We search 9 crystals of two elements for a volume per atom of 13.018 Å³, within 0.400 Å³, calculating one candidate after another with optB88-vdW+U as implemented in VASP 6.6.1.

The mean atomic mass is already known for each candidate and is listed below.

```
candidate,structure,mean atomic mass (u)
CeO2,fluorite,57.37
In2O,Pn-3m,81.88
MgO,zinc blende,20.15
CdO,zinc blende,64.20
SnO2,fluorite,50.24
Cu2O,Pn-3m,47.70
Ni3O4,Fd-3m,34.30
Ni3N4,Fd-3m,33.16
HgO,zinc blende,108.29
```

Among crystals of two elements, earlier results indicate that the mean atomic mass and the volume per atom tend to rise together. This is used to guide the choice.

1. Our first calculation, for CdO, yields 16.812 Å³.
2. With the result above the target, we try Cu2O, whose mean atomic mass of 47.70 u is lower. Its result is 13.015 Å³.

That settles it: this is the crystal the search set out to find.